The search covers 12 crystals that contain rhodium for a density of states near the Fermi level of 0.47 states/eV per atom ± 0.03 states/eV per atom. Each candidate is calculated separately with PBEsol in the unnamed plane-wave code.

The table gives the known mean atomic mass of every candidate.

```
candidate      structure  mean atomic mass (u)
Ta2Al5Rh          P4/mmm                  75.0
Rh3Mo           P6_3/mmc                 101.2
Rh5Mo              P-62m                 101.8
PtRhSi      half-Heusler                 108.7
NbNi2Rh           P4/mmm                  78.3
RhRu2          CdI2 type                 101.7
Rh3Mo              P-6m2                 101.2
TaRhRu2           P4/mmm                 121.5
Al4Co2RhRu        I4/mmm                  53.7
Co5RhMo2            Amm2                  73.7
NbRh3         Cu3Au type                 100.4
RhIr                R-3m                 147.6
```

For crystals that contain rhodium, earlier results link a higher mean atomic mass to a higher density of states near the Fermi level in most cases. This trend guides which candidate comes next.

Candidate one, NbRh3, yields 0.55 states/eV per atom.

The value is too high. NbNi2Rh, whose mean atomic mass is lower at 78.3 u, gives 0.49 states/eV per atom.

That meets the target within the tolerance. This crystal is the one sought, and the search ends here.